Search over the biaxial strain in the (10-10) plane for a target in-plane stress of SiC (P6_3mc)

The aim was to find the biaxial strain in the (10-10) plane at which the in-plane stress of SiC (P6_3mc) reached 5.2 GPa within 0.6 GPa. This was determined from Tersoff calculations in LAMMPS 22 Jul 2025. The grid of settings comprised -1, -0.5, +0.5 and +1 % only.

A first calculation was made at −1 % and gave −6.0 GPa. The run so far had given a value that was too low. The next setting, −0.5 %, was taken on the side indicated because more stretching needs more tensile stress. It yielded −2.9 GPa. The straight line through the previous two runs crossed the target at about +0.81 %. At +1 %, the setting nearest to this, the value was 5.5 GPa. This was within the tolerance, and the search ended.